### Finding a crystal with a given density among crystals of space group P-4m2

Here it is shown how one of 10 crystals of space group P-4m2 can be found with a density within 0.100 g/cm³ of 3.103 g/cm³. Each calculation is made with PBE in the unnamed code and covers a single candidate.

The table below gives the known mean atomic mass of all candidates.

```
candidate,mean atomic mass (u)
Cd3Te2,118.5
InH2,38.9
AsP2,45.6
Nb3Te2HC4,58.3
Al3InAs4,61.9
Sc2AlP3,35.0
Zn4Se3S,66.3
Si3Ge,39.2
ZnCd3Te4,114.1
LaO4,40.6
```

Earlier results for crystals of space group P-4m2 show that those with a higher mean atomic mass mostly have a higher density. This is used to guide the choice of the next candidate.

The calculation is first made for Cd3Te2, giving 4.792 g/cm³.

A lower mean atomic mass should bring the value down, so Zn4Se3S is chosen, with 66.3 u. Its result is 4.857 g/cm³.

With Zn4Se3S, the search has moved away from the target, contrary to the rule of thumb. Mean atomic mass is thus only a rough guide, and further candidates are tried. A lower mean atomic mass should bring the value down, so Sc2AlP3 is chosen, with 35.0 u. Its result is 2.670 g/cm³.

By a linear estimate through the last two points, a mean atomic mass of about 41.2 u would be needed. Of the candidates not yet calculated, LaO4 comes nearest, at 40.6 u, and its result is 3.057 g/cm³.

Since the result is close enough to the target, 3.103 g/cm³, this crystal is taken as the answer.